## Searching crystals of space group P-6m2 for a target volume per atom

Which of these 10 crystals of space group P-6m2 reaches a volume per atom of 24.93 Å³, to within 0.50 Å³? To find out, we run PBE calculations in VASP, one crystal after another. The following table gives the mean atomic mass of each candidate, known before the search starts.

| candidate | mean atomic mass (u) |
|---|---|
| NbVN2 | 42.97 |
| V4Ga2PN | 48.52 |
| TaNbGaCo3 | 86.73 |
| Y2BeP2S | 46.81 |
| Zr6GaSn | 91.97 |
| Sc2TaSbN4 | 56.08 |
| Fe2PI | 67.39 |
| CaCo6Sb3As | 75.81 |
| ScAlN2 | 24.99 |
| Hg6AsP | 163.68 |

Previous results for crystals of space group P-6m2 show volume per atom mostly increasing with mean atomic mass, so the candidates are chosen with that in mind.

1. The first candidate is V4Ga2PN, and its volume per atom comes out at 13.34 Å³.
2. Since we fell short, the next choice is Hg6AsP, with a higher mean atomic mass of 163.68 u. Its result is 25.28 Å³.

Since the value is within the tolerance, this is the crystal the search was meant to find.